The mean nearest-neighbour distance of crystals that contain iron: a screening for a specified value

Among 13 crystals that contain iron, a crystal with a mean nearest-neighbour distance of 2.54 Å, within 0.02 Å, is sought. Candidates are calculated one after another with PBE, using VASP 6.6.1.

The candidates are listed below together with their mean atomic mass, which is known in advance.

| candidate | structure | mean atomic mass (u) |
|---|---|---|
| Ti2GaFeCo2 | Cmcm | 56.53 |
| Sc2FeCoRh2 | C2/m | 68.42 |
| SrFeCO2 | P4/mmm | 37.49 |
| RbFeF3 | cubic perovskite | 39.66 |
| Li2MnFeO4 | I-4m2 | 23.58 |
| ZrFe6Si6 | P6/mmm | 45.75 |
| Fe7Ge4 | P-6m2 | 61.95 |
| Ba2VFeO6 | P4/mmm | 47.74 |
| Sr2ZrFeO6 | Fm-3m | 41.83 |
| FeBi | Cmcm | 132.41 |
| Mn2FeCo2 | I4/mmm | 56.72 |
| Fe2CoO4 | F-43m | 33.52 |
| MnFeNi3Pd3 | Amm2 | 75.77 |

For crystals that contain iron, the mean nearest-neighbour distance is mostly larger where the mean atomic mass is higher, according to earlier results. This relation informs the selection. The search starts with Li2MnFeO4, for which the calculation gives 2.00 Å. This is below the target, so a crystal with a higher mean atomic mass is taken next. The choice is MnFeNi3Pd3, whose mean atomic mass is 75.77 u, and it gives 2.59 Å. On a linear estimate from the last two results, the target corresponds to a mean atomic mass of about 71.35 u. The nearest remaining candidate is Sc2FeCoRh2, with 68.42 u. It gives 2.58 Å. A straight line through the last two results puts the target at a mean atomic mass of about 39.02 u. Of the remaining candidates, RbFeF3 comes closest (39.66 u), and it gives 2.28 Å. Joining the last two results by a straight line places the target near a mean atomic mass of 64.59 u. Among the candidates left, Fe7Ge4 (61.95 u) is the closest, and its calculation yields 2.39 Å. The search was closed after five runs. The range in which the sought mean atomic mass should lie, 61.95 u to 68.42 u, was inferred from the accumulated results and the guiding rule. No untried candidate falls within it. The closest result was 2.58 Å, obtained for Sc2FeCoRh2.